The aim is to find the share of Ga replaced by Al at which the formation energy of GaInSeS (Pm) reaches -0.6164 eV/atom within 0.0010 eV/atom. Each run uses PBE+D3(BJ) in GPAW. Only the settings 0, 25, 50, 75 and 100 % are available for calculation.

Run 1 is at 75 % and gives -0.6203 eV/atom. The value is too low. The direction is not yet known, so a further run is made at 50 %. It yields -0.6167 eV/atom. This is within the tolerance. The search is complete.